Finding the biaxial strain in the (001) plane that gives MgZn4O5 (C2/m) a target density

Using PBEsol in VASP, the biaxial strain in the (001) plane was adjusted from run to run to bring the density of MgZn4O5 (C2/m) to 6.342 g/cm³, within 0.005 g/cm³. The available settings are limited to -1.5, -1, -0.5 and 0 %.

The search begins at -1.5 %, which yields 6.374 g/cm³.

It is known that stretching a crystal usually lowers its density. As the value at this point was too high, -1 % was chosen next and returned 6.342 g/cm³. The result falls within the tolerance, which completes the search.